What share of Co replaced by Ir gives GaCo (CsCl type) a lattice parameter a of 2.8799 Å, within 0.0080 Å? MACE-MPA-0 calculations in MACE 0.3.16 provide the answer. Calculations are available only at 0, 25, 50, 75 and 100 %.

The first result, at 25 %, is 2.9391 Å. The value is too high. With one run the direction is unknown, so a second is made at 50 %, giving 2.9861 Å. Wrong direction: the next run, at 0 % on the other side, gives 2.8818 Å. The result is within the tolerance, and no further run is needed.

The complete set of runs, in chronological order, is given in the table.

```
share replaced (%)	a (Å)
25	2.9391
50	2.9861
0	2.8818
```